Which of 9 crystals of space group P2/m has a formation energy of -0.82 eV/atom, within 0.07 eV/atom? Candidates are run in turn with r2SCAN in VASP. Table of mean nearest-neighbour distances for all candidates, taken from earlier calculations:

| candidate | mean nearest-neighbour distance (Å) |
|---|---|
| Y2Sc2AlInAs6 | 2.782 |
| Ti3TaNb2C6 | 2.178 |
| Sc2AlInN4 | 2.185 |
| HfZn4SnO8 | 1.960 |
| InAgAu2Sn4 | 2.833 |
| Ga5InN6 | 2.109 |
| V6CN5 | 2.033 |
| SnPbPBr | 2.931 |
| Sc3AlN4 | 2.166 |

The choice of candidates follows a trend seen earlier for crystals of space group P2/m. Where the mean nearest-neighbour distance is larger, the formation energy is mostly higher as well. The search begins with Ga5InN6, for which the result is -0.12 eV/atom. The value exceeds the target. Next is HfZn4SnO8, which has a smaller mean nearest-neighbour distance (1.960 Å). Result: -2.14 eV/atom. A straight line through the last two results puts the target at a mean nearest-neighbour distance of about 2.057 Å. Of the remaining candidates, V6CN5 (2.033 Å) is nearest. It gives -1.09 eV/atom. Search stopped. Judging by the results and the rule that guided the search, the mean nearest-neighbour distance of the wanted crystal should lie between 2.033 Å and 2.109 Å. None of the candidates left untried has a mean nearest-neighbour distance in that range. The closest result came from V6CN5, at -1.09 eV/atom. In total, three runs were made.